The aim here is to find the pressure at which the density of states at the Fermi level of InBP2 (R3m) comes to 0.08 states/eV per atom, within 0.01 states/eV per atom. Each step is a PBEsol calculation run in Quantum ESPRESSO. Since calculations could be done at 0, 1.5, 3, 4.5 and 6 GPa only, the question must be answered among these values.

The search opens with a run at 4.5 GPa, which gives 0.19 states/eV per atom. We are above the target, but one result is not enough to fix the direction. A run at 3 GPa gives 0.15 states/eV per atom. Drawing a straight line through the last two results, we expect the target near 0.4 GPa. We therefore run at 0 GPa, the closest available setting, and obtain 0.09 states/eV per atom. With 0.09 states/eV per atom at 0 GPa, the target of 0.08 states/eV per atom is met, after three runs.

The following table summarises each run in turn, from first to last.

```
pressure (GPa)  DOS at the Fermi level (states/eV per atom)
4.5                                                    0.19
3                                                      0.15
0                                                      0.09
```